Task: find which of 14 crystals of three elements has a mean nearest-neighbour distance of 1.5804 Å, within 0.0400 Å. The mean nearest-neighbour distance is calculated for one candidate at a time with r2SCAN-L in VASP 6.6.1. The mean atomic mass of each candidate is already known:

| candidate | structure | mean atomic mass (u) |
|---|---|---|
| FeNiPt2 | P4/mmm | 126.2 |
| NiPdSi2 | Pmc2_1 | 55.3 |
| CdGeP2 | I-42d | 61.7 |
| PNO | I2_12_12_1 | 20.3 |
| Li3NbO4 | I-42m | 22.2 |
| Al3RhIr2 | P4/mmm | 94.7 |
| Hf3TiN4 | Pmmm | 79.9 |
| BaMoO3 | cubic perovskite | 56.3 |
| W3PN2 | R32 | 101.8 |
| MgHgS2 | I-42d | 72.3 |
| W2SiGe | Cmmm | 117.1 |
| CaSiF6 | Fm-3m | 22.8 |
| NbV3C4 | Pm-3m | 36.7 |
| CsLaSe2 | R-3m | 107.4 |

In earlier results on crystals of three elements, mean atomic masses and mean nearest-neighbour distances mostly rise together, a higher mean atomic mass going with a larger mean nearest-neighbour distance. The search relies on this.

1. Run 1: CaSiF6, giving 1.7635 Å.
2. This is too high, so the next candidate has a lower mean atomic mass: PNO, with 20.3 u. It gives 1.5771 Å.

With this crystal the target 1.5804 Å is met, and the search ends after two runs.